**Screening crystals that contain calcium for a target minimum direct gap**

Here the question is which crystal among 11 crystals that contain calcium reaches a minimum direct gap of 2.5 eV, within 0.4 eV. We calculate the minimum direct gap candidate by candidate with GLLB-SC in GPAW 26.7.0. The crystal structures used here had been relaxed beforehand with LDA. Below you find the mean atomic mass of each candidate, taken as known before the search starts.

\begin{tabular}{lrr}
\hline
candidate & structure & mean atomic mass (u) \\
\hline
BaCa2Bi2 & P-3m1 & 127.09 \\
CaTiO3 & P4mm & 27.19 \\
BaCa2As2 & P-3m1 & 73.47 \\
BaCaHfTiO6 & I-4 & 49.98 \\
BaCa2Sb2 & P-3m1 & 92.20 \\
CaZrO3 & Pnma & 35.86 \\
CaF2 & fluorite & 26.02 \\
Sr2CaF6 & P-3m1 & 36.59 \\
BaCaTi2O6 & P4/mmm & 36.91 \\
CaHfO3 & Pnma & 53.31 \\
CaZrO3 & P3m1 & 35.86 \\
\hline
\end{tabular}

Earlier results for crystals that contain calcium show that those with a higher mean atomic mass mostly have a smaller minimum direct gap, and we use this to guide the choice of candidates.

We start with CaF2, whose minimum direct gap comes out as 13.6 eV. Too high. A crystal with a higher mean atomic mass should bring us closer, so we try BaCa2Bi2 with 127.09 u, which gives 2.5 eV. This matches the target of 2.5 eV, so the search stops after two runs.